Here the pressure is varied until the density of Na5LiS6 (Amm2) comes to 2.02 g/cm³, allowing 0.01 g/cm³ either way. Each run is a PBE calculation in the unnamed code. Of all the settings one might want, only 0, 0.5, 1 and 2 GPa can actually be computed.

A first run at 2 GPa comes out at 2.11 g/cm³.

So far the result is too high, and because pressure raises the density, the search moves to 1 GPa. That run gives 2.05 g/cm³.

Fitting a straight line to the last two runs gives roughly 0.50 GPa. Taking the nearest available setting, 0.5 GPa, the result is 2.01 g/cm³.

That counts as a match for the target, and the search is finished after three runs.